The target is a band gap of 1.71 eV, with a tolerance of 0.10 eV. There are 8 crystals that contain gallium to choose from. Each band gap comes from a B3LYP calculation in the unnamed code. The input structures had been relaxed with PBE. For every candidate, the mean atomic mass is already available. The list follows.

```
candidate           mean atomic mass (u)
GaAs (zinc blende)                  72.3
AlGa2As3 (I-4m2)                    65.2
AlGa2InS6 (Cm)                      47.4
AlGa2In2As2P3 (Cm)                  63.9
AlGa2InO6 (Cm)                      37.7
Al3Ga2As2P3 (Cm)                    46.3
Ga2In3As2P3 (Cm)                    72.7
Ga3InO6 (Cm)                        42.0
```

Earlier results for crystals that contain gallium show a trend. Those with a higher mean atomic mass mostly have a smaller band gap. This trend guides the choice of candidates.

The first candidate is AlGa2InO6. Its band gap comes out as 4.19 eV. This is too high. So a crystal with a higher mean atomic mass is next: AlGa2As3, with 65.2 u. It gives 1.71 eV. The result is within the tolerance of the target. This crystal is the answer, found after two runs.